We want the pressure at which the lattice parameter c of Ru (hcp) comes to 4.2553 Å, give or take 0.0030 Å, and we are finding it with PET-OMat-S in UPET. Runs are only possible at 0, 4, 8 and 16 GPa.

The first run, at 0 GPa, gives 4.2887 Å. So far the result is too high. Since pressure usually shortens the lattice parameters, we moved to 8 GPa next, and that gave 4.2548 Å.

This meets the target of 4.2553 Å within the tolerance, and the search is finished. An interpolation between the runs puts the setting for exactly 4.2553 Å at about 7.88 GPa.